The density of NbRu (P4/mmm) as a function of strain along [110] under uniaxial stress, with a search for a target value

The question is which strain along [110] under uniaxial stress brings the density of NbRu (P4/mmm) to 10.461 g/cm³ within 0.005 g/cm³. I calculate this with PBEsol in GPAW. My calculations cover -2.4, -1.2, 0, +1.2 and +2.4 % and nothing else.

The run at 0 % comes first and gives 10.436 g/cm³.

The last result was too low. Since stretching a crystal usually lowers its density, the target lies toward -1.2 %, and that run gave 10.461 g/cm³.

This result is within the tolerance, which ends the search after two runs.